This entry seeks the share of S replaced by Se at which ZnS (zinc blende) has a volume per atom of 19.5 Å³. A deviation of 0.2 Å³ is accepted. The runs use LDA in CP2K. Runs are available only at the following settings: 0, 25, 50, 75 and 100 %.

Run one is at 50 %. It gives 20.2 Å³. The result is too high. A second point is needed to find the direction. At 0 % the value is 18.7 Å³. The last two runs define a straight line. It meets the target at about 27 %. At 25 %, the nearest setting, the value is 19.5 Å³. The result matches the target of 19.5 Å³ within the tolerance. The search stops after three runs.